The aim is to find the strain along [100] under uniaxial stress at which MnFeNiPt (Pmmm) has a density of states near the Fermi level of 1.106 states/eV per atom, to within 0.005 states/eV per atom. I use PBE in GPAW. Runs are available at -3, -1.5, 0, +1.5 and +3 % and at no other settings.

My first run is at 0 %. It gives 1.094 states/eV per atom. Too low so far. I probe +3 % to see which way the value moves, and obtain 1.154 states/eV per atom. With the target between the values at 0 % and +3 %, I choose +1.5 % next. The result is 1.121 states/eV per atom. The search ends without a match. Results for 0 % and +1.5 %, adjacent settings, fall on either side of 1.106 states/eV per atom, and both are outside the tolerance. 0 % comes closest at 1.094 states/eV per atom. Interpolating linearly between them, I estimate the target setting at about +0.7 %.